## Tuning the lattice parameter c of H5SeC9ClO (P-1) by adjusting the pressure

The aim here is to find the pressure at which H5SeC9ClO (P-1) has a lattice parameter c of 11.201 Å, give or take 0.020 Å, using calculations with HSE06+D3 in VASP. Only certain settings are open to the calculations here, namely 0, 1, 2 and 4 GPa.

A first calculation at 2 GPa comes out at 11.096 Å. At this point the value is too low. It is well established that pressure usually shortens the lattice parameters, so 0 GPa is the sensible next step. It gives 11.370 Å.

If the last two results are joined by a straight line, the target lies at about 1.2 GPa. The nearest setting available, 1 GPa, gives 11.204 Å. This falls within the tolerance of the target, and the search ends after three runs.